### Search among crystals of three elements for a given mean nearest-neighbour distance

Which of 10 crystals of three elements has a mean nearest-neighbour distance of 2.2131 Å, within 0.0300 Å? Candidates are calculated one after another with MACE-MPA-0, run in MACE 0.3.16.

The mean atomic mass of each candidate is already known and is listed below.

```
candidate         mean atomic mass (u)
Mn2NiSi (I-4m2)                     49
HfNb2N3 (I4/mmm)                    68
Hf2VRh (Cmmm)                      128
W3Mo2Si10 (Fmmm)                    68
Cu3BiTe4 (Fmm2)                    114
Mg2SnO3 (P-3m1)                     36
NaHO (Pbcm)                         13
GeSnO3 (C2/c)                       48
YGa3N4 (Cmmm)                       44
ZrTiO4 (P2_1/m)                     34
```

The choice was guided by earlier results for crystals of three elements: where the mean atomic mass is higher, the mean nearest-neighbour distance is mostly larger as well. The search starts with Hf2VRh, for which a mean nearest-neighbour distance of 2.8237 Å is obtained. Since the last value exceeds the target, a candidate with a lower mean atomic mass is chosen. HfNb2N3 (68 u) gives 2.1948 Å. The crystal sought has been found.